Exercise: which of 12 crystals that contain zinc has a longitudinal speed of sound of 4.630 km/s, within 0.090 km/s? The longitudinal speed of sound is calculated with PET-OMat-S in UPET, one candidate at a time. For every candidate we already know the mean atomic mass. The table gives it.

```
candidate             mean atomic mass (u)
ZnNi3C (Pm-3m)                        50.7
CeYZn2Cu2P4 (Pm)                      61.1
MgZn3Se4 (Pm-3m)                      67.0
ZnHg5Se5S (Pm)                       124.6
ZnSnAsP (Pmm2)                        72.5
LaZn3SiPb (P6_3/mmc)                  95.1
MgZnCd3Te4Se (C222)                  101.6
Mg2Zn4Te3S3 (P3m1)                    65.8
ZnAg2Au (Pmm2)                       119.5
ZnAu2GeTe4 (I-4)                     130.3
Zn2Cd6Se5S3 (Cm)                      81.0
Zn2BeSeS2 (P3m1)                      47.1
```

Earlier results for crystals that contain zinc show that those with a higher mean atomic mass mostly have a lower longitudinal speed of sound. We use this to choose the next candidate.

For CeYZn2Cu2P4, the first candidate, we get 4.963 km/s. Too high. We move to a higher mean atomic mass and choose ZnSnAsP (72.5 u). This gives 4.627 km/s. This matches the target of 4.630 km/s, so this crystal is the answer.